A worked example: screening crystals that contain scandium by elastic constant C44

Among 13 crystals that contain scandium, we look for one whose elastic constant C44 comes to 78.73 GPa, allowing 4.00 GPa either way. We calculate the elastic constant C44 with MACE-MPA-0 in MACE, one crystal at a time.

The following table gives one value per candidate: its volume per atom, as found in earlier calculations.

\begin{tabular}{lr}
\hline
candidate & volume per atom (Å³) \\
\hline
ScTiO3 (R-3c) & 10.9 \\
ScInO3 (P6\_3/mmc) & 13.2 \\
Lu2ScGaS6 (P-6m2) & 22.8 \\
LaScCO (R3m) & 15.3 \\
ScAl2BiO6 (P4/mmm) & 10.4 \\
Sc2AlGaN4 (P4/mmm) & 10.5 \\
ScBiTeO2 (I4mm) & 18.6 \\
ScIn3Cd2O8 (R-3m) & 14.2 \\
ScInN2 (P4/mmm) & 12.3 \\
YSc2AlN4 (P4/mmm) & 11.9 \\
Sc3In2N5 (I4/mmm) & 12.1 \\
YScFe2O6 (P-3m1) & 12.5 \\
Sc2Zn4FeGe2 (I4/mmm) & 17.4 \\
\hline
\end{tabular}

Earlier calculations on crystals that contain scandium show a trend that guides our choice: crystals of this kind with a larger volume per atom mostly have a lower elastic constant C44.

We start with YSc2AlN4, whose elastic constant C44 comes out as 129.02 GPa. The result is above the target. Moving to a larger volume per atom leads to Sc2Zn4FeGe2, whose volume per atom is 17.4 Å³. The calculation gives 42.47 GPa. A straight line through the last two results puts the target at a volume per atom of about 15.1 Å³. Of the candidates left, LaScCO comes nearest, with 15.3 Å³, and it gives 57.90 GPa. From a straight line through the two most recent results, we aim for a volume per atom of about 12.5 Å³. The nearest candidate left is YScFe2O6, at 12.5 Å³, and the calculation gives 89.32 GPa. The last two results define a straight line, and that line meets the target at a volume per atom of about 13.4 Å³. Of the remaining candidates, ScInO3, with 13.2 Å³, is the best match. It gives 61.71 GPa. Here the search stops without a result. If we follow the rule that guided it and look at the values gathered so far, the volume per atom we are after should be between 12.5 Å³ and 13.2 Å³. No untried candidate sits inside those bounds. Of all the crystals we computed in five runs, YScFe2O6 came closest, with a value of 89.32 GPa.